Sought is the one among 14 crystals that contain silicon whose density equals 6.110 g/cm³ within 0.300 g/cm³. Each candidate is calculated in turn with PBE using VASP. Known values of mean atomic mass for all candidates:

```json
[
  {"candidate": "TiNbSiGe (Pmmm)", "mean atomic mass (u)": 60.37},
  {"candidate": "Si4Ge5Sn (I-4m2)", "mean atomic mass (u)": 59.42},
  {"candidate": "Ti2Si3Ge (C222)", "mean atomic mass (u)": 42.10},
  {"candidate": "MgNi4Si (P-6m2)", "mean atomic mass (u)": 47.86},
  {"candidate": "PdIrSi2 (P2_1/m)", "mean atomic mass (u)": 88.70},
  {"candidate": "Nb6SiC2N3 (Amm2)", "mean atomic mass (u)": 54.30},
  {"candidate": "Hf3Si3N8 (Pm)", "mean atomic mass (u)": 52.27},
  {"candidate": "TaSiGeC (R3m)", "mean atomic mass (u)": 73.42},
  {"candidate": "Pt3Si3BC (Amm2)", "mean atomic mass (u)": 86.54},
  {"candidate": "Pd4Ir2SiGe2 (Pm)", "mean atomic mass (u)": 109.27},
  {"candidate": "SiGe2 (fluorite)", "mean atomic mass (u)": 57.78},
  {"candidate": "Pd3IrSi4 (Pm)", "mean atomic mass (u)": 77.98},
  {"candidate": "Si2GeO6 (C2)", "mean atomic mass (u)": 24.98},
  {"candidate": "SiGeSn2O8 (P3)", "mean atomic mass (u)": 38.84}
]
```

Since earlier results for crystals that contain silicon show a higher density mostly where the mean atomic mass is higher, the candidates are chosen with this in mind.

First comes Pt3Si3BC, whose density comes out as 7.853 g/cm³.

For TaSiGeC, chosen for its lower mean atomic mass of 73.42 u after a result that was too high, the calculation gives 7.181 g/cm³.

From a linear estimate through the last two results, the target lies near a mean atomic mass of 52.51 u. The closest remaining candidate is Hf3Si3N8, at 52.27 u, which gives 6.382 g/cm³.

With this crystal found, the search is complete after three runs.